We look for the pressure that brings the bulk modulus of MgTiO3 (R-3) to 201.28 GPa (tolerance 2.00 GPa), calculating with PET-OMAD-S in UPET 0.3.1. The available settings are 0, 2.5, 5 and 7.5 GPa, and no others.

At 0 GPa, the result is 168.30 GPa. Too low on the first run, at the edge of the range. Only one direction is left to search. With 2.5 GPa, the result is 179.69 GPa. A straight line through the last two runs reaches the target at about 7.2 GPa. The nearest available setting is 7.5 GPa, which gives 201.78 GPa. Good enough. The search is finished.

Below is a summary of the runs, in the sequence they were carried out.

| pressure (GPa) | bulk modulus (GPa) |
|---|---|
| 0 | 168.30 |
| 2.5 | 179.69 |
| 7.5 | 201.78 |